**Screening crystals that contain sulfur by band gap**

This part of the data set looks for a crystal among 12 crystals that contain sulfur whose band gap is 2.09 eV, to within 0.10 eV. Candidates are calculated one after the other with TASK in VASP. Structural relaxation was done in a separate, earlier step with HSE06+D3, and the values here were computed on the resulting structures. The table below gives the mean atomic mass of each candidate, which was already known before the search began.

| candidate | structure | mean atomic mass (u) |
|---|---|---|
| HfS2 | CdI2 type | 80.9 |
| PtS2 | CdI2 type | 86.4 |
| CS2 | rutile | 25.4 |
| CS2 | Cmce | 25.4 |
| SnS2 | P6_3mc | 60.9 |
| H3C4S | P2_1/c | 10.4 |
| H4CSN2 | Pmc2_1 | 9.5 |
| H5C9SClO | P-1 | 11.6 |
| MoS2 | R3m | 53.4 |
| SnS2 | R-3m | 60.9 |
| CS2 | P4_2/mnm | 25.4 |
| H6C8S | P2_1 | 8.9 |

The choice of candidates followed a trend seen in earlier results for crystals that contain sulfur, where a higher mean atomic mass mostly comes with a smaller band gap. Calculating H3C4S first yields a band gap of 3.19 eV. Since the value lies above the target, the search moves to a higher mean atomic mass and takes CS2 (rutile) (25.4 u), which yields 3.95 eV. With CS2 (rutile), the result moved the wrong way despite the rule of thumb, so other factors besides the mean atomic mass play a part. The search is continued. Being above the target, this calls for a higher mean atomic mass. The next candidate is therefore SnS2 (P6_3mc), whose mean atomic mass of 60.9 u leads to 2.24 eV. To bring the value down, the search turns to HfS2, which has a higher mean atomic mass of 80.9 u. Its result is 2.04 eV. With this the search ended, since this crystal meets the target of 2.09 eV, after four runs in total.